At what share of Pb replaced by Mg does the Poisson's ratio of PbS (rock salt) reach 0.298, within 0.005? We answer this with PET-OMAD-S calculations in UPET. The settings open to us are limited to 0, 25, 75 and 100 %.

A first calculation at 100 % yields 0.197. The opening run used the end setting and fell short. Only one side of the range is left to try, so the next run uses 75 %, giving 0.248.

Right direction, not far enough: the run at 25 % yields 0.280. The result moved towards the target without reaching it. Going further, to 0 %, gives 0.295. That meets the tolerance, and the search finishes after four runs.

The table below summarises each run in turn, in the order carried out.

```
share replaced (%)  Poisson's ratio
100                           0.197
75                            0.248
25                            0.280
0                             0.295
```